Which of the crystals that contain oxygen has the required band gap

The aim is to find, among 12 crystals that contain oxygen, one with a band gap of 2.8 eV to within 0.2 eV. Each candidate was calculated in turn with LAK in VASP 6.6.1. Before the calculations, the structures were relaxed using r2SCAN.

The mean atomic mass is already known for each candidate:

| candidate | mean atomic mass (u) |
|---|---|
| LaNbSn2O6 (P4/mmm) | 56.5 |
| TaAgO3 (R-3c) | 67.4 |
| Sr3HfTi2O9 (P4/mmm) | 45.4 |
| SiO2 (Fd-3m) | 20.0 |
| WMoO5 (I4mm) | 51.4 |
| NaLaZr2O6 (P4/mmm) | 44.0 |
| ZnAlInO4 (Imma) | 38.7 |
| Zr2HfGeO8 (Amm2) | 46.8 |
| HfSiO4 (I4_1md) | 45.1 |
| Ba2TaBiO6 (P2_1/c) | 76.1 |
| Na2TaNbO6 (Pmm2) | 41.6 |
| LuTa3O9 (P2_1/m) | 66.3 |

For crystals that contain oxygen, earlier results show that a higher mean atomic mass mostly goes with a smaller band gap. The choice of candidate follows this. We began with ZnAlInO4, which gives 3.1 eV. Above the target, hence a higher mean atomic mass: Na2TaNbO6, with 41.6 u, gives 2.8 eV. So this is the one, and the search is complete after two runs.